We look for the pressure that brings the density of GaInSb2 (R3m) to 5.60 g/cm³, to within 0.04 g/cm³, with MACE-MPA-0 calculations run in MACE. No setting other than 0, 2, 4 and 8 GPa can be run.

Starting point: 0 GPa, giving 5.39 g/cm³. The current result is too low. Because pressure raises the density, the step goes to 2 GPa. It gives 5.62 g/cm³.

That meets the target 5.60 g/cm³ within the tolerance. Search complete after two runs. For exactly 5.60 g/cm³, interpolation between the runs suggests about 1.83 GPa.